The question is which of 13 crystals that contain tin has a density of 4.898 g/cm³, within 0.200 g/cm³. I calculated the density for one candidate at a time, with r2SCAN in VASP.

Each candidate's mean atomic mass is already available. I list them below.

| candidate | structure | mean atomic mass (u) |
|---|---|---|
| CsRb3Au7Sn2 | R3m | 154.3 |
| Ba3SnS4 | Pm-3m | 82.4 |
| Nb3Sn | Cu3Au type | 99.4 |
| GeSn | Pmna | 95.7 |
| WSnSe4 | Imma | 103.1 |
| Sn2TeSe | P4/nmm | 111.0 |
| AgSn | P3m1 | 113.3 |
| ZnSn2Pb3Te6 | P4mm | 140.8 |
| SnBiSbTe4 | I-4m2 | 137.1 |
| In3Pd8Sn | P-6m2 | 109.5 |
| Sn2PbSe3 | P-3m1 | 113.6 |
| CoAu2Sn | Heusler | 142.9 |
| SiGeSn2 | R3m | 84.5 |

Earlier results for crystals that contain tin show that those with a higher mean atomic mass mostly have a higher density. I used that to choose among the candidates.

The search began with Nb3Sn. That gives 8.827 g/cm³. Too high, so I picked Ba3SnS4, whose mean atomic mass is lower at 82.4 u. Its result is 4.327 g/cm³. A straight line through the last two points suggests a mean atomic mass of about 84.6 u. So I took SiGeSn2, at 84.5 u, the closest remaining match. That gives 4.997 g/cm³. That settles it, after three runs in total.